### NbIBrO (single layer): dependence of the ionisation energy on biaxial strain in its plane

Target: an ionisation energy of 5.564 eV (tolerance 0.005 eV) for NbIBrO (single layer), adjusted through the biaxial strain in its plane. Method: HSE06@PBE, GPAW. The structures used in these calculations had previously been relaxed with PBE. Within this data set, the setting takes the values -1.5, 0, +1.5 and +3 % only.

The first run, at 0 %, gives 5.602 eV.

The value is too high. To determine the direction of change, a second run at +1.5 % was made, which gives 5.567 eV.

The result agrees with the target of 5.564 eV within the tolerance, so no further runs were made.